Matching a desired defect formation energy within a set of oxygen vacancies in crystals that contain oxygen

The question here is which of 9 oxygen vacancies in crystals that contain oxygen has a defect formation energy of 3.29 eV, within 0.10 eV. The defect formation energy is calculated one candidate at a time with PBEsol in the unnamed code. For each candidate, the maximum shift of a host atom is already known from previous calculations. The values are:

| candidate | crystal structure | defect | max. shift of a host atom (Å) |
|---|---|---|---|
| BaScIO2 | Cmcm | O vacancy, cell of 29 atoms | 0.117 |
| ZrHf2TiO8 | Pm | O vacancy (next to 1 Hf and 2 Zr), cell of 23 atoms | 0.114 |
| Ba2TiSnO6 | Amm2 | O vacancy (next to 1 Sn and 1 Ti), cell of 29 atoms | 0.383 |
| In2O3 | R3m | O vacancy (site 3 of 3), cell of 34 atoms | 0.301 |
| SrTiO3 | I4/mcm | O vacancy (6-fold site), cell of 39 atoms | 0.161 |
| BaSrTa2O6 | P4/mmm | O vacancy (site 3 of 3), cell of 29 atoms | 0.030 |
| Sr2LaRuO6 | R-3 | O vacancy, cell of 29 atoms | 1.224 |
| Ti2ZnCdO6 | R3 | O vacancy (3-fold site), cell of 39 atoms | 0.625 |
| Sr2GaSbO6 | I4/m | O vacancy (4-fold site), cell of 39 atoms | 0.210 |

Earlier results for oxygen vacancies in crystals that contain oxygen show that those with a larger maximum shift of a host atom mostly have a lower defect formation energy. This guides the choice of the next candidate.

The first candidate is the O vacancy in Ti2ZnCdO6, and its defect formation energy comes out as 4.69 eV. The result lies above the target. We therefore move to a larger maximum shift of a host atom and calculate the O vacancy in Sr2LaRuO6 (1.224 Å), which yields 3.33 eV. The result for the O vacancy in Sr2LaRuO6, 3.33 eV, meets the target, so the search ends here.